The aim is to determine the pressure for which SrTi2GeO6 (P4/mmm) attains a lattice parameter c of 7.701 Å, within a tolerance of 0.004 Å. The calculations are carried out in CP2K 2026.2 with PBEsol. Calculations are available only at the following settings: 0, 2, 4 and 6 GPa.

At 2 GPa, the initial calculation yields 7.729 Å. So far the result is too high. It is known that pressure usually shortens the lattice parameters. The search therefore moves to 6 GPa, which yields 7.680 Å. From the last two runs, a linear estimate puts the target at about 4.3 GPa. Of the settings available, 4 GPa lies closest, and there the result is 7.704 Å. The deviation from the target is within the tolerance, and the search stops here.